Finding the biaxial strain in the (110) plane that gives MgZnO2 (P4/mmm) the wanted mean nearest-neighbour distance

For MgZnO2 (P4/mmm), we search for the biaxial strain in the (110) plane that gives a mean nearest-neighbour distance of 2.097 Å within 0.002 Å, calculating each setting with WC in Quantum ESPRESSO. Keep in mind that calculations are available only at 0, +0.8, +1.6 and +2.4 %, so the answer has to be one of these settings.

Starting at 0 %, we find 2.123 Å. Result of the first run, at an extreme setting: too high. Settings on one side are therefore excluded, and +0.8 % is run next. It gives 2.112 Å. Fitting a straight line to the last two results suggests +1.89 %. Rounding to the nearest available setting, we run +1.6 % and get 2.098 Å. This is within the tolerance, so the search stops here.

The table below lists all runs described above, in the order in which they were made.

| strain (%) | mean nearest-neighbour distance (Å) |
|---|---|
| 0 | 2.123 |
| 0.8 | 2.112 |
| 1.6 | 2.098 |